We search 10 films with (11-20) faces for an electron affinity of 3.469 eV, allowing 0.090 eV. The candidates are calculated one after another with LDA, using VASP 6.6.1. The structures used here come from an earlier relaxation with PBEsol. The table below lists the band gap of every candidate, taken from earlier calculations.

\begin{tabular}{lrrr}
\hline
candidate & crystal structure & film & band gap (eV) \\
\hline
NaLi5P2(11-20) & P3m1 & 6.5 Å & 0.9 \\
ScGaN2(11-20) & P3m1 & 10.1 Å & 1.9 \\
Si(11-20) & P6\_3/mmc & 3.8 Å, H-capped & 2.9 \\
Ge(11-20) & P6\_3/mmc & 8.0 Å, H-capped & 1.3 \\
Ga5In3Bi2N10(11-20) & – & 8 Å, Bi at the surface & 1.4 \\
ZnSnTeC(11-20) & R3m & 3.8 Å & 0.7 \\
ZnSnN2(11-20) & P3m1 & 6.8 Å & 0.2 \\
GaAlAs2(11-20) & R3m & 16.0 Å & 0.8 \\
AlP(11-20) & wurtzite & 5.8 Å & 1.2 \\
AsP(11-20) & R3m & 5.4 Å & 0.3 \\
\hline
\end{tabular}

In films with (11-20) faces, as earlier results show, the electron affinity is mostly smaller where the band gap is larger. This points to which candidate to take. Our first choice is Si(11-20), and its electron affinity is 2.862 eV. This is too low, so the next candidate should have a smaller band gap: ScGaN2(11-20), with 1.9 eV. It gives 2.759 eV. For ScGaN2(11-20), the value went the wrong way, contrary to the rule of thumb. The band gap clearly does not decide everything, and we go on. Since the value is too low, we choose Ge(11-20), whose band gap is smaller, at 1.3 eV. Its result is 3.447 eV. This crystal meets the target of 3.469 eV within the tolerance, so it is the one we wanted.